At which biaxial strain in the (110) plane does the volume per atom of TiNbN2 (P4/mmm) reach 10.577 Å³, within 0.020 Å³? This section answers the question with r2SCAN calculations in VASP 6.6.1. Keep in mind that the settings are fixed in advance. Only 0, +0.8, +1.6 and +2.4 % can be used.

We start at 0 %. This gives 10.180 Å³.

We know that stretching a crystal usually gives it more volume. With the current value too low, this points to +1.6 % as the next setting, which gives 10.447 Å³.

From the last two runs, a linear estimate gives about +2.38 %. The run at +2.4 %, the nearest setting available, yields 10.580 Å³.

This is within the tolerance, so the search ends after three runs.